### Finding the pressure that gives RuGe (P2_13) a target density

We want to find the pressure at which RuGe (P2_13) has a density of 10.032 g/cm³, give or take 0.020 g/cm³. The runs use PBE in GPAW. Calculations are possible at 0, 1.5, 3 and 6 GPa, and at no other settings.

We start at 6 GPa and get 10.195 g/cm³. Running 3 GPa next gives 10.044 g/cm³. This setting was chosen because the value was too high and pressure raises the density. That is close enough to 10.032 g/cm³, and the search ends after two runs.